One candidate at a time, calculations with PBE in the unnamed code determine the band gap until one of 11 crystals that contain lead gives 0.9 eV within 0.1 eV.

The candidates and their known mean atomic masses are as follows.

```json
[
  {"candidate": "HgPbS2", "structure": "P3m1", "mean atomic mass (u)": 118},
  {"candidate": "SnPb3Te4", "structure": "Pm-3m", "mean atomic mass (u)": 156},
  {"candidate": "Zr2TiPb3O9", "structure": "Amm2", "mean atomic mass (u)": 66},
  {"candidate": "ScTaPb2O6", "structure": "Fm-3m", "mean atomic mass (u)": 74},
  {"candidate": "Cs2LiPb3I9", "structure": "P-3m1", "mean atomic mass (u)": 136},
  {"candidate": "Sr2MgNb2PbO9", "structure": "P-3m1", "mean atomic mass (u)": 49},
  {"candidate": "PbZrO3", "structure": "I4/m", "mean atomic mass (u)": 69},
  {"candidate": "Cs2Pb2I5Br", "structure": "I4/mmm", "mean atomic mass (u)": 139},
  {"candidate": "Ta2SiGe4Pb", "structure": "P-42m", "mean atomic mass (u)": 111},
  {"candidate": "CdPbS2", "structure": "R-3m", "mean atomic mass (u)": 96},
  {"candidate": "InTlPb2I6", "structure": "Amm2", "mean atomic mass (u)": 150}
]
```

In earlier results for crystals that contain lead, the band gap is mostly smaller when the mean atomic mass is higher. The candidates are chosen with this in mind.

1. The search starts with Sr2MgNb2PbO9, whose band gap comes out at 2.9 eV.
2. The result exceeds the target. The search moves to a higher mean atomic mass and takes HgPbS2 (118 u), which gives 0.6 eV.
3. A linear estimate from the last two results places the target near a mean atomic mass of 109 u. The closest candidate left is Ta2SiGe4Pb, at 111 u, which yields 0.0 eV.
4. The step to Ta2SiGe4Pb goes the wrong way despite the rule of thumb. The mean atomic mass guides the search only roughly. Since the value lies below the target, the search picks ScTaPb2O6, whose mean atomic mass of 74 u is lower. It gives 2.6 eV.
5. A straight line through the last two results puts the target at a mean atomic mass of about 98 u. Among the remaining candidates, CdPbS2 comes nearest (96 u) and gives 0.9 eV.

This matches the target of 0.9 eV, and the search ends after five runs.